**Search among crystals of space group C2/m for a target formation energy**

Task: find which of 14 crystals of space group C2/m had a formation energy of −0.513 eV/atom, within 0.060 eV/atom. The formation energy was calculated with PBE in Quantum ESPRESSO, one candidate at a time.

Before the runs, the mean atomic mass of all candidates was available, as follows.

```
candidate,mean atomic mass (u)
NiCu5,63
HfWSi4,79
Sc3Ga2N5,34
ZrHfH4,46
ZrTiW2C4,69
GeBiSbTe4,131
Mo3Si4Ge2,61
Ge5Pb,95
Si4Ge,37
Y4AlN5,45
Mg2Al3GaO8,23
NbAsP,66
YSc9Ga2N12,33
Zr2NbN3,53
```

Among crystals of space group C2/m, a higher mean atomic mass had mostly gone with a higher formation energy in earlier results. The search was steered by this.

A first calculation on NbAsP gave a formation energy of −0.613 eV/atom. To bring the value up toward the target, a higher mean atomic mass was tried: ZrTiW2C4, at 69 u, which gave −0.462 eV/atom. Its result lay within the tolerance, so this was the crystal looked for. The search ended after two runs.